Goal: find, among 13 crystals of space group P1, one with a Young's modulus of 142.5 GPa (±5.0 GPa). Each candidate is calculated in turn with MACE-MPA-0 in MACE.

Here are the candidates with their volume per atom, taken from earlier calculations:

| candidate | volume per atom (Å³) |
|---|---|
| Li4GeSn3N4O4 | 12.992 |
| SiGeSO3 | 17.549 |
| Ta5NbCN2 | 13.769 |
| GaAuGeTe3Se | 30.548 |
| ScInSiGeO7 | 12.676 |
| GaAuGeTeSe3 | 27.510 |
| NiPd5Sn8 | 20.755 |
| SiGe3N4O2 | 13.707 |
| Li2In2SiGe3O12 | 12.422 |
| HfW3Se8 | 20.350 |
| LuScSiGeO7 | 12.742 |
| LuTaO4 | 12.794 |
| GaInSiGeO7 | 11.905 |

Among crystals of space group P1, those with a larger volume per atom have mostly had a lower Young's modulus in earlier results. That guides which candidate to try.

The first candidate is SiGeSO3, with a Young's modulus of 56.8 GPa. Too low. A smaller volume per atom should help, so the next candidate is GaInSiGeO7, with a volume per atom of 11.905 Å³. It gives 146.0 GPa. It matches 142.5 GPa, which ends the search after two runs.